Target: a density of 7.693 g/cm³ ± 0.010 g/cm³ for BaRu2As2 (I4/mmm). The setting varied is biaxial strain in the (001) plane, and each run is a PET-MAD-S 1.6 calculation in UPET 0.3.1. The available settings are limited to -2.25, -1.5, -0.75 and 0 %.

A first calculation at -1.5 % returns 7.672 g/cm³. It is known that stretching a crystal usually lowers its density. As the value at this point was too low, -2.25 % was chosen next and returned 7.727 g/cm³. The settings -2.25 % and -1.5 % are adjacent, and their results bracket 7.693 g/cm³. Neither is close enough, so no setting is accepted. The nearest result is 7.672 g/cm³, from -1.5 %, and a straight line between the two points crosses the target at about -1.79 %.